The question here is what biaxial strain in the (001) plane brings the volume per atom of CsI (rock salt) to 55.398 Å³, to within 0.300 Å³. Calculations with PET-MAD-S 1.6 in UPET 0.3.1 answer it. Calculations were possible at -3, -1.5, 0, +1.5 and +3 %, and at no other settings.

The first calculation, at 0 %, gives 58.603 Å³. The value so far is too high. Since stretching a crystal usually gives it more volume, the next run goes to −1.5 %, which gives 56.929 Å³. The last two runs, joined by a straight line, hit the target at roughly −2.9 %. −3 % is the nearest setting I can use, and it gives 55.291 Å³. This one is inside the tolerance, and the search ends with three runs.